Goal for Ge2N2O (Cmc2_1): find the biaxial strain in the (001) plane that gives a band gap of 2.722 eV, to within 0.010 eV. Runs are done in GPAW at the PBEsol level. Runs can be done only at -1.6, -0.8, 0, +0.8 and +1.6 %.

Beginning with 0 %, the value comes out at 2.663 eV.

With the value below target, the next run goes to -0.8 % to see the trend. It gives 2.716 eV.

That is within the tolerance of the target, so the search stops here.